Among 12 crystals that contain arsenic, I am looking for one with a shear modulus of 34.50 GPa, within 0.80 GPa. I calculate the shear modulus one candidate at a time with PET-OMAD-S in UPET.

Earlier calculations already provide the volume per atom of each candidate. I list these values here.

\begin{tabular}{lr}
\hline
candidate & volume per atom (Å³) \\
\hline
In4SbAs2P (Pmm2) & 28.9 \\
CaLiAs (P-62m) & 20.3 \\
AlGa2InSb2As2 (Cm) & 27.0 \\
In4SbAs3 (I-42m) & 29.7 \\
Ga5InAs4N2 (Pm) & 19.2 \\
Al3InSb2As2 (P-4m2) & 27.3 \\
Al2GaInSb2As2 (Fmm2) & 27.0 \\
Al5SbAsP3 (R3m) & 22.4 \\
AlIn7Sb3As2P3 (Pm) & 28.6 \\
Sc4Sb2AsP (P2/m) & 21.5 \\
Cd2SiSnAs4 (Aem2) & 25.9 \\
CdSnAs2 (I-42d) & 28.0 \\
\hline
\end{tabular}

Earlier results for crystals that contain arsenic show that those with a larger volume per atom mostly have a lower shear modulus, and I used this to guide my choice.

Starting with In4SbAs3, I get 24.44 GPa for the shear modulus. Since the result is too low, I moved to Cd2SiSnAs4, whose volume per atom is smaller at 25.9 Å³. The result is 24.31 GPa. Against the rule of thumb, Cd2SiSnAs4 took the result further from the target. The volume per atom is clearly not the only factor, and the search goes on. Since the result is too low, I moved to Sc4Sb2AsP, whose volume per atom is smaller at 21.5 Å³. The result is 43.77 GPa. A straight line through the last two results puts the target at a volume per atom of about 23.6 Å³. Of the remaining candidates, Al5SbAsP3 comes nearest (22.4 Å³), and it gives 34.84 GPa. This is the crystal I was looking for, so the search ends after four runs.